Crystals that contain titanium selected by their formation energy

One by one, 10 crystals that contain titanium are calculated with TPSS in VASP 6.6.1, with the goal of finding a formation energy of -3.21 eV/atom within 0.10 eV/atom. Each candidate's mean nearest-neighbour distance is known from earlier calculations. These values are shown below.

```
candidate           mean nearest-neighbour distance (Å)
Sr2HfTiO6 (Fm-3m)                                 2.151
HfTiSiGe (Pm)                                     2.627
ZrTiN2 (P-6m2)                                    2.197
ZrHfTi6O16 (Pmmm)                                 1.976
SrCaTi2O6 (I-42m)                                 2.076
BaSrHfTiO6 (Pmm2)                                 2.137
TiTa (P4/mmm)                                     2.778
TiMoN (P3m1)                                      2.088
TiIrWMo (F-43m)                                   2.701
TiIr3 (Cu3Au type)                                2.727
```

For crystals that contain titanium, earlier results indicate that the formation energy is mostly higher where the mean nearest-neighbour distance is larger. This relation helps in choosing which candidate to try.

A first calculation on TiMoN yields -0.86 eV/atom. Since the value is too high, we move to a crystal with a smaller mean nearest-neighbour distance, namely ZrHfTi6O16 at 1.976 Å. Its result is -3.14 eV/atom. This crystal is therefore the one being looked for, and the search stops.